# Finding a crystal with a set formation energy among crystals of three elements

Runs with PBEsol in SIESTA are used to find a crystal with a formation energy of -0.4154 eV/atom, within 0.1000 eV/atom. There are 12 crystals of three elements to choose from, and they are calculated one at a time. Earlier calculations give the mean nearest-neighbour distance for every candidate. They are listed below.

| candidate | mean nearest-neighbour distance (Å) |
|---|---|
| SiGe5Sb8 (Pm) | 2.6747 |
| V3WO8 (C2/m) | 1.9374 |
| YInPd2 (Heusler) | 2.9031 |
| KSrH3 (cubic perovskite) | 2.4768 |
| Zr2N2O (I4/mmm) | 2.0365 |
| Y3Zn2Ag (P4/mmm) | 3.0386 |
| CoPdSe2 (R-3m) | 2.3548 |
| NbW3Si8 (C2/m) | 2.6181 |
| ScInO3 (R3m) | 2.0826 |
| MgZnO2 (Cmmm) | 1.9527 |
| CsZn2Al2 (I4/mmm) | 2.8485 |
| TiWC2 (R-3m) | 2.1564 |

Within crystals of three elements, the formation energy is mostly higher where the mean nearest-neighbour distance is larger. This rule from earlier results directs the search.

The first run is for Zr2N2O. It gives -2.3818 eV/atom. The target is higher than this. A larger mean nearest-neighbour distance is needed. NbW3Si8, with 2.6181 Å, yields -0.4842 eV/atom. This is within the tolerance. This crystal is the one sought.